### Locating the pressure at which Na2Li2TeSe3 (P3m1) attains a given volume per atom

The aim here is to find the pressure for which Na2Li2TeSe3 (P3m1) has a volume per atom of 22.71 Å³, within 0.07 Å³, using PET-MAD-S 1.6 calculations in UPET. Runs are limited to 0, 0.5, 1 and 1.5 GPa, and no intermediate settings are available.

We begin at 1 GPa, which gives 22.86 Å³.

So far the value is too high. It is known that pressure lowers the volume per atom. The search therefore moves to 1.5 GPa, which gives 22.49 Å³.

Between the neighbouring settings 1 GPa and 1.5 GPa the result passes the target of 22.71 Å³, but neither of them falls within the tolerance. Of the two, 1 GPa comes closest, with 22.86 Å³. Interpolating linearly, the target would be reached at about 1.20 GPa.